Among 11 crystals of four elements, we look for one whose band gap comes to 0.80 eV, with a tolerance of 0.08 eV. We compute the band gap candidate by candidate, using G0W0@PBE in VASP. The calculations use crystal structures that we relax beforehand with PBE. The following table gives the mean atomic mass for each candidate, which is known before the search.

```
candidate   structure  mean atomic mass (u)
NaLiTa2O4       P-3m1                    57
YAlGaN3            Cm                    38
AlAuAsI           R3m                   106
AlGaIn2P4       P-4m2                    56
NaTi2BiO6        P4mm                    42
NaLiTa2O6        Cmmm                    49
SrLi2Ta2O7     I4/mmm                    48
Ga3SbAsP           Cm                    73
Cu3AgSO           R3m                    58
Sc3AlGa2N6       P3m1                    32
BaSrTi2O6        Amm2                    42
```

The choice follows a trend from earlier results. In crystals of four elements, the band gap is mostly smaller when the mean atomic mass is higher.

For the first candidate, AlGaIn2P4, we obtain 1.78 eV.

To bring the result down, we look for a crystal with a higher mean atomic mass. Ga3SbAsP, at 73 u, gives 0.85 eV.

The search stops here, after two runs, because this crystal meets the target closely enough.